I looked for the biaxial strain in the (10-10) plane at which Mg2TiSnO6 (R3) has a density of 5.03 g/cm³, allowing 0.01 g/cm³ either way, using PET-MAD-S 1.6 in UPET 0.3.1. Only the settings -3.6, -2.4, -1.2 and 0 % can be run, and no values in between.

The calculation at -2.4 %, the first of the series, gave 4.95 g/cm³.

It is known that stretching a crystal usually lowers its density. As the value was too low, the next run used -3.6 %, and the result was 5.03 g/cm³. As this is within the tolerance, no further runs were needed. The search took two runs in total.